Which of these 9 crystals of three elements comes to a density of 4.777 g/cm³, within 0.200 g/cm³? Each is calculated in turn with rev-vdW-DF2 using CP2K 2026.2.

Below, the mean atomic mass is listed for each candidate. These values are already known.

| candidate | structure | mean atomic mass (u) |
|---|---|---|
| NbWSe4 | P-6m2 | 99 |
| LaAlSi | I4_1md | 65 |
| AlPN2 | C2/m | 21 |
| SnSeS | C2/m | 77 |
| Ag2SiSn | Pmn2_1 | 91 |
| NbMoSe4 | Cm | 84 |
| SrAs2C | R-3m | 62 |
| Li2AuSn | F-43m | 82 |
| Ge3Sn3N8 | P-6 | 49 |

For crystals of three elements, previous calculations show a trend: the mean atomic mass and the density mostly rise together. A higher mean atomic mass therefore suggests a higher density. The first candidate is SrAs2C, with a density of 3.041 g/cm³. The last value is too low. A higher mean atomic mass points to NbMoSe4, at 84 u, which gives 6.486 g/cm³. The last two results, joined by a straight line, reach the target at a mean atomic mass of about 73 u. Next comes SnSeS, the closest left at 77 u, which gives 5.061 g/cm³. The last value is too high. A lower mean atomic mass points to LaAlSi, at 65 u, which gives 4.688 g/cm³. This crystal is therefore the one sought, and the search ends after four runs.